For BN (zinc blende), which pressure gives a mean nearest-neighbour distance of 1.5410 Å? Within 0.0020 Å is close enough. Calculations with PET-OMAD-S in UPET will tell. The available settings are 0, 5, 10 and 20 GPa. No others can be run.

A first calculation at 0 GPa gives 1.5608 Å. The current value is too high. It is known that pressure usually brings the atoms closer together. This points towards 5 GPa, which gives 1.5539 Å. Fit a straight line to the last two points. It meets the target at about 14.3 GPa. So the next run is at 10 GPa, the nearest setting, and gives 1.5473 Å. The change was in the right direction but too small. At 20 GPa, further along, we get 1.5352 Å. No setting meets the target. The settings 10 GPa and 20 GPa are neighbours, and 1.5410 Å falls between their results. Both miss the tolerance. The nearer is 20 GPa, with 1.5352 Å. Linear interpolation puts the target at roughly 15.2 GPa.